### The biaxial strain in the (100) plane at which Mo4Te2SeS5 (Cm) reaches a target volume per atom

We want to find the biaxial strain in the (100) plane at which the volume per atom of Mo4Te2SeS5 (Cm) reaches 20.45 Å³, within 0.04 Å³. We answer this with calculations using rev-vdW-DF2 in Quantum ESPRESSO 7.5. The runs are limited to -1.5, -0.75, 0, +0.75 and +1.5 %.

The first run is at 0 %. It gives 20.23 Å³. It is known that stretching a crystal usually gives it more volume. The current value is too low, so the next setting was +1.5 %. This run gave 20.69 Å³.

A linear estimate from the last two runs gives about +0.72 %. The closest setting we have is +0.75 %. The run there gives 20.46 Å³. This is within the tolerance, and the search is finished.